**Searching crystals that contain oxygen for a chosen mean nearest-neighbour distance**

The question was which of 11 crystals that contain oxygen reaches a mean nearest-neighbour distance of 2.1932 Å within 0.0400 Å, and we answered it by calculating one candidate at a time with PBE+D3 in CP2K.

The table gives the known mean atomic mass of every candidate.

| candidate | structure | mean atomic mass (u) |
|---|---|---|
| AlAgO2 | R-3m | 41.7 |
| LuAlGaInO6 | Cm | 48.2 |
| Lu3GaO6 | R3 | 69.1 |
| Sr6GeSnO2 | Pmma | 74.9 |
| Si2GeSnO8 | P2/m | 31.3 |
| AlCuO2 | R-3m | 30.6 |
| CuSnO2 | P4/nmm | 53.6 |
| BaCa3O | Pm-3m | 54.7 |
| Sr2CuO3 | Immm | 47.8 |
| Sr2In2O5 | Ima2 | 53.9 |
| La2Si3O9 | P6_3/m | 36.1 |

In earlier results for crystals that contain oxygen, the mean nearest-neighbour distance was mostly larger where the mean atomic mass was higher. The search uses this as a guide.

The first candidate is Sr2CuO3, whose mean nearest-neighbour distance comes out as 2.1518 Å. Since the result is too low, we chose LuAlGaInO6, whose mean atomic mass is higher at 48.2 u, and obtained 1.9432 Å. The outcome for LuAlGaInO6 runs against the rule of thumb, showing that the mean atomic mass does not account for everything. The search continued. Since the result is too low, we chose BaCa3O, whose mean atomic mass is higher at 54.7 u, and obtained 2.8742 Å. Joining the last two results by a straight line suggests a mean atomic mass of roughly 49.9 u. The closest remaining candidate is CuSnO2, at 53.6 u, which yields 2.0434 Å. As this falls short of the target, we moved to Sr2In2O5, a crystal with a higher mean atomic mass (53.9 u), which gives 2.1923 Å. This is within the tolerance, so the crystal sought has been found after five runs.